Among 10 crystals that contain oxygen, the goal is a mean nearest-neighbour distance of 2.1326 Å, within 0.0200 Å. Candidates are calculated individually with PBEsol using VASP. Each candidate's mean atomic mass is known beforehand and shown below.

| candidate | structure | mean atomic mass (u) |
|---|---|---|
| Ti3SiO8 | Cmmm | 25 |
| ScBiO3 | R-3c | 60 |
| K2IClO6 | Pm | 34 |
| TiSi2O6 | C222 | 22 |
| ZrHf2NbO8 | Amm2 | 56 |
| BAsO4 | I-4 | 25 |
| Zn2As2O7 | C2/m | 36 |
| Mg3Co5O8 | Pm | 31 |
| Cu2SeO | P3m1 | 56 |
| Sc2SnO5 | Cmcm | 36 |

Earlier results for crystals that contain oxygen suggest that a higher mean atomic mass usually goes with a larger mean nearest-neighbour distance, and we use that to guide the choice.

The first candidate is TiSi2O6, with a mean nearest-neighbour distance of 1.6430 Å. This is too low. Going to a higher mean atomic mass leads to ZrHf2NbO8, at 56 u, which gives 2.0508 Å. Since the result is too low, I moved to a crystal with a higher mean atomic mass, namely ScBiO3 (60 u), which gives 2.1301 Å. With this result the crystal counts as a match for 2.1326 Å, and no further candidates need to be checked.